The pressure at which GaInTe2 (I4/mcm) reaches a target mean nearest-neighbour distance

We determine the pressure at which GaInTe2 (I4/mcm) has a mean nearest-neighbour distance of 2.8028 Å. The tolerance is 0.0020 Å. Calculations use HISS+SOC as implemented in the unnamed plane-wave code. Calculations are available only at 0, 1, 2 and 4 GPa.

Our first run uses 0 GPa and returns 2.8224 Å. The current result is too high. It is known that pressure usually brings the atoms closer together. This points to 2 GPa, which yields 2.8018 Å.

The target, 2.8028 Å, is thus met within the tolerance. In total the search took two runs. Interpolating the runs, we estimate that 1.90 GPa would give exactly 2.8028 Å.